**Finding a crystal with a set minimum direct gap among crystals that contain cobalt**

The target is a minimum direct gap of 0.63 eV, within 0.05 eV. The candidates are 12 crystals that contain cobalt. Each run uses PBE in GPAW 26.7.0 on one candidate.

The mean nearest-neighbour distance of each candidate is known from earlier calculations. The table lists these values.

```
candidate              mean nearest-neighbour distance (Å)
NaCoO2 (P6_3/mmc)                                     2.06
ZrCoSb (half-Heusler)                                 2.64
Co3O4 (Fd-3m)                                         1.93
ZrCoAs (half-Heusler)                                 2.53
NaCoO2 (R-3m)                                         2.05
CoF2 (rutile)                                         2.03
InCo3SnS2 (R-3m)                                      2.32
NaCoO2 (P-3m1)                                        2.06
Sc2CoIrO6 (C2/m)                                      1.97
CoF2 (P4_2/mnm)                                       2.03
V4Co4Si3Sn (P-43m)                                    2.37
LiCoO2 (R-3m)                                         1.98
```

Within crystals that contain cobalt, the minimum direct gap is mostly larger where the mean nearest-neighbour distance is larger. This rule from earlier results directs the search.

The first candidate is ZrCoAs. Its minimum direct gap comes out as 1.95 eV.

This is above the target. The next crystal is Sc2CoIrO6, whose mean nearest-neighbour distance of 1.97 Å is smaller. It gives 0.53 eV.

This result is too low. A crystal with a larger mean nearest-neighbour distance is therefore next. This is CoF2 (rutile), with a mean nearest-neighbour distance of 2.03 Å. It gives 0.66 eV.

The tolerance is met. The search ends after three runs.